This entry seeks the strain along [1-100] under uniaxial stress at which Sc3InN4 (R-3m) has a minimum direct gap of 1.64 eV. A deviation of 0.01 eV is accepted. The runs use PBE in Quantum ESPRESSO. Runs are available only at the following settings: 0, +1.2, +2.4 and +3.6 %.

The search starts at +2.4 %. The value there is 1.60 eV. This falls short of the target. A second setting is tried to see the trend. At +1.2 % the result is 1.63 eV. This lies within the tolerance, and the search ends.